Which share of Cs replaced by Rb gives CsI (CsCl type) a longitudinal speed of sound of 2.26 km/s within 0.01 km/s? Calculations with PBEsol in Quantum ESPRESSO answer this. Runs are restricted to 0, 33.3, 66.7 and 100 %, with no intermediate settings possible.

The search begins at 100 %, with a result of 2.38 km/s. Since the first run, at the extreme setting, came out too high, the search can only move in one direction. 66.7 % comes next and gives 2.31 km/s. A linear estimate from the last two points gives about 43 %. The closest setting available, 33.3 %, gives 2.26 km/s. That matches the target of 2.26 km/s within the tolerance, and the search stops here.